Target ionisation energy: a search over films with (110) faces

The aim is to find, among 13 films with (110) faces, one with an ionisation energy of 5.79 eV (tolerance 0.20 eV). Each candidate is calculated in turn with PBE in CP2K. Structures were relaxed beforehand with PBEsol.

The band gap of each candidate is known from earlier calculations and listed below.

| candidate | crystal structure | film | band gap (eV) |
|---|---|---|---|
| ZrHfO4(110) | I4_1/a | 7.1 Å | 3.620 |
| LaH3(110) | Fm-3m | 7.8 Å | 0.661 |
| YSc4AlN6(110) | – | 9 Å, Al at the surface | 0.274 |
| Zn2SiO4(110) | I-42d | 9.9 Å | 2.264 |
| Mg4ZnO5(110) | C2/m | 11.3 Å | 1.715 |
| TaBO4(110) | I4_1/amd | 6.6 Å | 3.373 |
| ScTaO4(110) | I4_1md | 7.1 Å | 3.463 |
| Sn3TeSe3S2(110) | – | 8 Å, Te at the surface | 0.392 |
| LiAsSe2(110) | C2/m | 5.4 Å | 0.426 |
| Rb4HCl3(110) | P4/mmm | 16.2 Å | 3.096 |
| ReMoTe2S2(110) | Imm2 | 10.0 Å | 0.183 |
| Mg2P2O7(110) | C2/m | 5.0 Å | 4.499 |
| SiGe(110) | zinc blende | 9.8 Å, H-capped | 1.209 |

Earlier results show that, for films with (110) faces, the ionisation energy is mostly higher when the band gap is larger. This guides which candidate comes next.

1. The search begins with YSc4AlN6(110), at 4.06 eV.
2. Since the value is too low, we pick Mg4ZnO5(110) with its larger band gap (1.715 eV) and obtain 4.97 eV.
3. The last two results, joined by a straight line, suggest a band gap of roughly 3.013 eV. The remaining candidate nearest to it, Rb4HCl3(110) at 3.096 eV, yields 3.93 eV.
4. Rb4HCl3(110) took the value further from the target despite its band gap, so the rule of thumb has limits here. We continue. Since the value is too low, we pick Mg2P2O7(110) with its larger band gap (4.499 eV) and obtain 7.27 eV.
5. From a straight line through the last two points, the band gap should be near 3.877 eV. We choose ZrHfO4(110), with 3.620 eV, and obtain 5.87 eV.

This lies close enough to the target of 5.79 eV, which makes this crystal the answer.